**Screening of crystals that contain phosphorus for a target Young's modulus**

The task is to find which of 12 crystals that contain phosphorus has a Young's modulus of 92.4 GPa, within 8.0 GPa. The Young's modulus is calculated for one candidate at a time with PET-MAD-S 1.6+D3(BJ) in UPET 0.3.1. Values of formation energy for each candidate, from earlier calculations, are listed below.

```
candidate	formation energy (eV/atom)
K4AgAuP2 (C2/m)	-0.54
TaNb3P4 (C2)	-1.13
Al6Ga2P7N (Cm)	-0.66
AlIn2As2P (Cm)	-0.45
TaNbP2 (C2)	-1.11
TaNbP2 (P1)	-1.11
Ta2Nb4AsP5 (Imm2)	-1.06
Al4In3As2P5 (Cm)	-0.53
Al2BAsP2 (P3m1)	-0.29
AlGa4P5 (I-4)	-0.56
Al6SbAs4P (C222)	-0.53
In4SbAsP2 (Pmm2)	-0.29
```

Earlier results for crystals that contain phosphorus show that those with a higher formation energy mostly have a lower Young's modulus. This guides the choice of candidates.

Al6Ga2P7N is calculated first and gives 135.4 GPa.

Above target. Next is Al4In3As2P5, with a higher formation energy (-0.53 eV/atom). Result: 96.4 GPa.

This crystal is the one sought, and the search ends.